PBEsol calculations in Quantum ESPRESSO 7.5 are used to find the strain along [1-100] under uniaxial stress that gives AlCu (WC type) a volume per atom of 13.106 Å³. A result within 0.009 Å³ counts as a match. The choice of setting is limited to -2, -1, 0, +1 and +2 %.

The first calculation is done at 0 %. It gives 13.163 Å³. A value that is too high calls for a change of setting. It is known that stretching a crystal usually gives it more volume. This points to −1 %. With −1 %, the value is 13.141 Å³. The next setting comes from a straight line through the last two runs, which gives about −2.6 %. The nearest available choice is −2 %. The run there gives 13.106 Å³. The target is met at −2 %, where the value is 13.106 Å³.